The goal is a minimum direct gap of 3.181 eV for Zr2HfTiO8 (C222), give or take 0.040 eV. The question is what biaxial strain in the (010) plane gets there. We use LDA calculations in SIESTA 5.4.2 to find out. Runs were possible at a fixed set of settings only. These were -3, -1.5, 0, +1.5 and +3 %.

We start at 0 %. The result is 2.992 eV.

That is too low. One run does not show which way to go, so we try −3 %. It gives 3.411 eV.

A linear estimate from the last two results points to about −1.4 %. We run the closest setting, −1.5 %, and get 3.196 eV.

That is within the tolerance, and the search ends.